Among 13 cadmium vacancies in crystals that contain sulfur, I looked for one with a defect formation energy of 3.303 eV, give or take 0.040 eV. Each candidate was calculated separately with PET-OMat-S in UPET 0.3.1. From earlier calculations we already know the maximum shift of a host atom of every candidate:

| candidate | crystal structure | defect | max. shift of a host atom (Å) |
|---|---|---|---|
| ZnCd3Se3S | R3m | Cd vacancy, cell of 31 atoms | 0.23 |
| In2CdS4 | spinel | Cd vacancy, cell of 27 atoms | 0.04 |
| Ga2CdS4 | I-4 | Cd vacancy, cell of 34 atoms | 0.19 |
| MgZnCd2TeS3 | Pm | Cd vacancy (next to 3 S and 1 Te), cell of 31 atoms | 0.24 |
| Cd4SeS3 | Pmm2 | Cd vacancy (next to 4 S), cell of 31 atoms | 0.10 |
| Zn3Cd3SeS5 | P3m1 | Cd vacancy (site 2 of 3), cell of 35 atoms | 0.16 |
| Cd6Te2SeS3 | P3m1 | Cd vacancy (site 5 of 6), cell of 35 atoms | 0.28 |
| Cd4Te2SeS | R3m | Cd vacancy (next to 1 S and 3 Se), cell of 31 atoms | 0.18 |
| ZnCd3Te2S2 | Cmm2 | Cd vacancy (site 1 of 2), cell of 31 atoms | 0.53 |
| Cd5HgSeS5 | P31m | Cd vacancy (next to 4 S), cell of 35 atoms | 0.18 |
| ZnCd6S7 | R3 | Cd vacancy (site 2 of 2), cell of 27 atoms | 0.10 |
| Cd5Se4S | Imm2 | Cd vacancy (next to 4 Se), cell of 29 atoms | 0.22 |
| Cd3Se2S | Cm | Cd vacancy (site 5 of 6), cell of 23 atoms | 0.20 |

For cadmium vacancies in crystals that contain sulfur, earlier results suggest that those with a larger maximum shift of a host atom mostly have a lower defect formation energy. That helps narrow down which candidate to try.

1. I started with the Cd vacancy in ZnCd6S7, which gives 4.042 eV.
2. That's above the target. Next is the Cd vacancy in Cd6Te2SeS3, whose maximum shift of a host atom is larger at 0.28 Å, and it gives 2.771 eV.
3. A straight line through the last two results puts the target at a maximum shift of a host atom of about 0.20 Å. Of the candidates left, the Cd vacancy in Cd3Se2S is closest (0.20 Å), and it gives 3.322 eV.

This one meets the target of 3.303 eV, so the search ends here after three runs.